The task is to determine the biaxial strain in the (0001) plane at which the Fermi velocity of Lu (hcp) reaches 3.158 ×10⁵ m/s, within 0.004 ×10⁵ m/s. This is addressed by calculations with revPBE in FLEUR. The geometries were taken from an earlier relaxation with PBEsol. Calculations are available only at the following settings: 0, +1, +2 and +3 %.

A first calculation at 0 % yields 3.071 ×10⁵ m/s. The first run, at the extreme setting, fell short of the target. The search is thus confined to one side, and the next run, at +2 %, gives 3.157 ×10⁵ m/s. This meets the tolerance, and the search is complete after two runs.